## A search among films with (11-20) faces for a wanted electron affinity

There are 13 films with (11-20) faces to choose from. The aim is an electron affinity of 2.692 eV, within 0.100 eV. Candidates are calculated one after the other with optB86b-vdW in VASP 6.6.1. Each structure had first been relaxed with a different method, r2SCAN.

For each candidate, the band gap has already been calculated. We collect these values here.

\begin{tabular}{lrrr}
\hline
candidate & crystal structure & film & band gap (eV) \\
\hline
Pb3Se2S(11-20) & P-3m1 & 8.5 Å & 1.12 \\
CsLuS2(11-20) & R-3m & 7.9 Å & 2.28 \\
InBP2(11-20) & R3m & 5.4 Å & 0.16 \\
AlGa2As3(11-20) & P3m1 & 10.0 Å & 0.80 \\
AlGaPN(11-20) & P3m1 & 5.2 Å & 1.11 \\
ZnHgTeSe(11-20) & R3m & 8.6 Å & 1.05 \\
ScGaN2(11-20) & P3m1 & 10.1 Å & 1.81 \\
Cd2SeS(11-20) & P3m1 & 8.4 Å & 1.64 \\
InB3Sb2P2(11-20) & R3m & 9.3 Å & 0.38 \\
GaAlN2(11-20) & R3m & 9.4 Å & 2.02 \\
Ge3Sn(11-20) & R3m & 8.3 Å, H-capped & 0.71 \\
KClO3(11-20) & R3m & 17.1 Å & 5.02 \\
CaGaGeH(11-20) & P3m1 & 10.4 Å & 0.51 \\
\hline
\end{tabular}

Earlier results for films with (11-20) faces show a pattern. Those with a larger band gap mostly have a smaller electron affinity. This guides the choice of candidates.

1. We begin with InB3Sb2P2(11-20). The result is 4.514 eV.
2. The value is too high. A larger band gap is called for, so CsLuS2(11-20) comes next (2.28 eV). The result is 2.065 eV.
3. Drawing a straight line through the last two points, we expect the target at a band gap of roughly 1.79 eV. We take ScGaN2(11-20) (1.81 eV), the nearest remaining. The result is 2.708 eV.

The result matches the target of 2.692 eV. This crystal is the one sought.